Which of 12 crystals that contain sodium has a density of 3.910 g/cm³, within 0.200 g/cm³? The density is calculated with r2SCAN in VASP 6.6.1, one candidate at a time.

For every candidate, the mean atomic mass is already known:

```
candidate        mean atomic mass (u)
NaBiTe2 (Fdd2)                  121.8
K3NaW2O6 (P-3)                   50.3
NaNbO3 (P4mm)                    32.8
Na2Si2O5 (Ccc2)                  20.2
Na2TaNbS6 (R3)                   51.2
NaBiSO (I4_1md)                  70.0
KNaH2S2 (Pm)                     21.4
K4NaCl5 (I4/m)                   35.7
NaClO4 (F-43m)                   20.4
NaLiPd6 (C2/m)                   83.6
NaGeNO (R3m)                     31.4
NaMg2 (Cmcm)                     23.9
```

In earlier results for crystals that contain sodium, those with a higher mean atomic mass mostly had a higher density. This rule shapes which candidate comes next.

Starting with KNaH2S2, we get 1.742 g/cm³.

This is below the target. A candidate with a higher mean atomic mass should help, and Na2TaNbS6 has one, at 51.2 u. Its result is 3.950 g/cm³.

The result falls within the tolerance. This is the crystal the search set out to find.